Among 12 crystals that contain caesium, one with an effective hole mass of 1.257 mₑ is sought. The tolerance is 0.060 mₑ. Candidates are calculated one after another with r2SCAN in VASP. Previous calculations provide the minimum direct gap of all candidates. The table below lists them.

```
candidate           structure  minimum direct gap (eV)
CsCaIBr2               P4/mmm                      5.0
CsSnP                  P4/nmm                      1.2
CsLiMoS4                F-43m                      2.0
CsRbAgBiCl6             F-43m                      3.2
Cs3Sb                   Fm-3m                      1.5
CsPbBr3                  Pnma                      3.4
CsRbAgSbCl6             F-43m                      2.7
CsSnI3       cubic perovskite                      0.5
Cs2Mg2SbP                P4mm                      1.4
Cs2SnPbBr6              Fm-3m                      1.3
CsAuC2N2                  R-3                      3.7
CsTlBr3                 Fm-3m                      1.2
```

Within crystals that contain caesium, the effective hole mass is mostly larger where the minimum direct gap is larger. This rule from earlier results directs the search. CsSnP is calculated first. It gives 1.111 mₑ. The result is too low. So the search turns to a larger minimum direct gap. The choice is Cs3Sb, at 1.5 eV. Its result is 0.811 mₑ. The result for Cs3Sb moved away from the target, against the rule of thumb. So the minimum direct gap is not all that counts. The search goes on. As the value is below the target, CsLiMoS4 is chosen next for its larger minimum direct gap of 2.0 eV. It yields 1.244 mₑ. This value is close enough to the target. No further crystal is checked.